# Target volume per atom within crystals of space group Cm

Target: a volume per atom of 11.69 Å³, within 0.70 Å³, among 11 crystals of space group Cm. Candidates are run one by one with LDA in CP2K. The table gives the known mean atomic mass for every candidate.

```json
[
  {"candidate": "Cd4Pb4SeS7", "mean atomic mass (u)": 99},
  {"candidate": "GaIn4BAs6", "mean atomic mass (u)": 82},
  {"candidate": "Si3Ge5", "mean atomic mass (u)": 56},
  {"candidate": "Al2GaBAs4", "mean atomic mass (u)": 54},
  {"candidate": "AlInO3", "mean atomic mass (u)": 38},
  {"candidate": "Ga2InSb2As", "mean atomic mass (u)": 95},
  {"candidate": "Si5GeSnC", "mean atomic mass (u)": 43},
  {"candidate": "AlGa2InSb3As", "mean atomic mass (u)": 90},
  {"candidate": "ScAl2InS6", "mean atomic mass (u)": 41},
  {"candidate": "Mg2Zn3O5", "mean atomic mass (u)": 32},
  {"candidate": "GaAl3N4", "mean atomic mass (u)": 26}
]
```

The choice is guided by earlier results for crystals of space group Cm: where the mean atomic mass is higher, the volume per atom is mostly larger as well. First: ScAl2InS6, with a volume per atom of 19.82 Å³. That is too high, so a crystal with a lower mean atomic mass is next: GaAl3N4, at 26 u. It gives 10.42 Å³. Joining the last two results by a straight line points to a mean atomic mass of about 28 u. Among the rest, Mg2Zn3O5, at 32 u, is closest. Its result is 11.61 Å³. This crystal is the one looked for, found after three runs.